**Selection of a crystal by band gap from crystals that contain silicon**

Among 13 crystals that contain silicon, the search looks for a band gap of 1.712 eV, allowing 0.200 eV. Each candidate is calculated separately with PBE+U in SIESTA 5.4.2.

Earlier calculations give the mean nearest-neighbour distance of each candidate:

\begin{tabular}{lrr}
\hline
candidate & structure & mean nearest-neighbour distance (Å) \\
\hline
TiSiO4 & Cmmm & 1.85 \\
TiSiO4 & F-43m & 1.67 \\
HfSiO4 & F-43m & 1.69 \\
Si2GeSnO8 & Immm & 1.85 \\
Ca2ZnCoSi4O12 & C2 & 1.75 \\
SiCO4 & I-4 & 1.44 \\
TiSiO4 & C2 & 1.72 \\
ZrSiO4 & F-43m & 1.70 \\
SiO2 & P3\_121 & 1.64 \\
TiSi2SnO8 & Immm & 1.86 \\
Mg2SiO4 & spinel & 1.81 \\
TiSiO4 & Cmcm & 1.69 \\
HfSi2SnO8 & Immm & 1.87 \\
\hline
\end{tabular}

For crystals that contain silicon, earlier results link a larger mean nearest-neighbour distance to a smaller band gap in most cases. Candidates are chosen with this in mind.

1. The search starts with SiO2, which gives 5.735 eV.
2. Since the value is above the target, the search moves to a larger mean nearest-neighbour distance. HfSi2SnO8, at 1.87 Å, yields 1.906 eV.

With this result inside the tolerance, the crystal is identified and the search is complete after two runs.